### The minimum direct gap of crystals of two elements: a targeted screening

Which of 13 crystals of two elements has a minimum direct gap of 6.096 eV, within 0.200 eV? We calculate the minimum direct gap one candidate at a time with PBEsol in PySCF 2.15.1. The crystal structures used here had been relaxed beforehand with a different method, LDA. The mean atomic mass is already known for every candidate and is listed in the table below.

```
candidate  structure  mean atomic mass (u)
GeO2           Fd-3m                    35
Al2O3           R-3c                    20
CO2            Fd-3m                    15
Ge3N4          Fd-3m                    39
Si3N4          Fd-3m                    20
SrS        rock salt                    60
AlN         wurtzite                    20
TiO2           Fd-3m                    27
CdSe        wurtzite                    96
K3P         P6_3/mmc                    37
HfO2          P2_1/c                    70
SnO2           Fd-3m                    50
SiO2           Fd-3m                    20
```

For crystals of two elements, earlier results indicate that the minimum direct gap is mostly smaller where the mean atomic mass is higher, and the search made use of this. For the first candidate, GeO2, the calculation gives 2.630 eV. With the result too low, the search moves to Al2O3, whose mean atomic mass of 20 u is lower, and obtains 6.230 eV. The search ends with Al2O3, whose result of 6.230 eV meets the target of 6.096 eV, after two runs.